## Which of the crystals of space group R3m has the effective electron mass we want?

In this exercise I search 11 crystals of space group R3m for an effective electron mass of 0.374 mₑ, within 0.010 mₑ, calculating one candidate at a time with PBEsol in the unnamed plane-wave code. For each candidate, the minimum direct gap is known from earlier work, and I collect the values in the following table.

| candidate | minimum direct gap (eV) |
|---|---|
| Zn5Cd2Se7 | 0.7 |
| Mg4CdS5 | 2.2 |
| ZnBe3SeS3 | 2.6 |
| Ba2ClF3 | 6.0 |
| Al2CS | 1.7 |
| Hf3CO8 | 3.6 |
| ZnPbSeS | 1.4 |
| SiGe4SnN8 | 1.5 |
| Al3InSb3As | 0.7 |
| Zn3CdSe2S2 | 1.2 |
| ScZnInO4 | 1.8 |

Among crystals of space group R3m, earlier results show that a larger minimum direct gap mostly comes with a larger effective electron mass. So I use the minimum direct gap to decide which candidate to try. I begin the search with Al3InSb3As and obtain 0.142 mₑ. This is too low, so I take a crystal with a larger minimum direct gap next: Mg4CdS5, whose minimum direct gap is 2.2 eV. It gives 0.238 mₑ. I need a higher value, so I go to a crystal with a larger minimum direct gap. For Hf3CO8, with 3.6 eV, I get 0.849 mₑ. By a straight line through the two latest results, the target should lie at a minimum direct gap near 2.5 eV. The remaining crystal closest to this is ZnBe3SeS3 (2.6 eV). Its result is 0.380 mₑ. With this result I have found the crystal I was looking for.